Calculations with MACE-MPA-0 in MACE 0.3.16 are used to answer one question: at which biaxial strain in the (001) plane does Si3GeO8 (C2) reach a strain normal to the plane of 0.043 %, within 0.005 %? Not every setting can be computed. The runs are limited to -1, -0.5, +0.5 and +1 %.

Our first run is at −0.5 %. It yields −0.049 %. We are below the target so far. To learn which way to go, we calculate at −1 % as well, which gives −0.106 %.

A linear estimate from the last two runs puts the target at about +0.31 %. The closest setting we can use is +0.5 %, and it gives 0.034 %. The direction was right and the step too short. A run further on, at +1 %, gives 0.059 %. The search ends without a match. The results for +0.5 % and +1 % bracket 0.043 %, yet neither falls within the tolerance. We keep +0.5 % as the closest, at 0.034 %. A linear estimate places the target near +0.68 %.